Using PBEsol in the unnamed code, the static permittivity of RbLaS2 (R-3m) is calculated at several values of the biaxial strain in the (10-10) plane until it comes to 13.4, within 0.1. The calculations are limited to -2.4, -1.2, 0, +1.2 and +2.4 %, and no other settings are possible.

A first calculation at 0 % gives 12.6. The result lies below the target. To find the direction, a second point is calculated at +1.2 %. It gives 13.0. A straight line through the last two runs reaches the target at about +2.4 %. The nearest available setting is +2.4 %, which gives 13.5. That is close enough to the target 13.4, and the search ends after three runs.